The question here is what pressure brings the volume per atom of PtSnSe2S2 (Pm) to 19.523 Å³, within 0.100 Å³. Runs with PBE+D3(BJ) in the unnamed plane-wave code are used to find it. Calculations exist at 0, 2, 4 and 8 GPa. Settings in between were not run.

The search starts at 0 GPa, where the result is 21.272 Å³.

The current value is too high, and pressure lowers the volume per atom. The search therefore moves to 4 GPa, which gives 19.590 Å³.

Since this falls within the tolerance, the search is complete.